Among 14 crystals that contain boron, one with a longitudinal speed of sound of 7.260 km/s, within 0.200 km/s, is sought. The longitudinal speed of sound is calculated for one candidate at a time at the PET-OMat-S+D3(BJ) level with UPET 0.3.1. The following table lists the candidates together with their mean nearest-neighbour distance, taken from earlier calculations.

| candidate | structure | mean nearest-neighbour distance (Å) |
|---|---|---|
| Al2BAsP2 | I-4m2 | 2.2221 |
| LiBS2 | I-42d | 2.0387 |
| AlBN2 | P3m1 | 1.6405 |
| GaInBP3 | P3m1 | 2.1922 |
| Al5B2P7 | Imm2 | 2.1705 |
| Ga3BSbAs3 | Cm | 2.3086 |
| BP | zinc blende | 1.9494 |
| Ga2B3PN4 | Imm2 | 1.7606 |
| Ga2B2Sb2AsP | Pm | 2.2195 |
| In2BN3 | Cmc2_1 | 1.7829 |
| InBSbP | P3m1 | 2.1914 |
| B4AsP3 | R3m | 1.9564 |
| AlGaB2N4 | Cm | 1.6662 |
| B6Sb5P | P31m | 2.1206 |

The choice of candidates is guided by earlier results for crystals that contain boron, in which those with a larger mean nearest-neighbour distance mostly show a lower longitudinal speed of sound. The search begins with B4AsP3, for which a longitudinal speed of sound of 9.671 km/s is calculated. As the result is too high, InBSbP is calculated next, its mean nearest-neighbour distance of 2.1914 Å being larger. It yields 4.859 km/s. A straight line through the last two results places the target at a mean nearest-neighbour distance of about 2.0741 Å. Of the remaining candidates, LiBS2 (2.0387 Å) lies closest and gives 7.212 km/s. This crystal is therefore the one sought, and the search was ended after three runs.